At which pressure does the change in volume per atom of Ba2TaBiO6 (R-3) come to −7.625 %, within 0.300 %? This is determined here with PBEsol calculations carried out in SIESTA 5.4.2. It should be kept in mind that the runs are restricted to the settings 3, 6, 9 and 12 GPa.

The initial run is made at 6 GPa and gives −4.091 %.

The value lies above the target. Since one run alone does not indicate the direction to take, a second calculation is done at 3 GPa, which gives −2.156 %.

Drawing a straight line through the last two runs places the target near 11.5 GPa. The closest setting that can be used is 12 GPa, and there the result is −7.443 %.

This is within the tolerance, and the search ends here after three runs.

The runs discussed so far are summarised in the table below, which keeps the order in which they were performed.

```
pressure (GPa)  change in volume (%)
6                             −4.091
3                             −2.156
12                            −7.443
```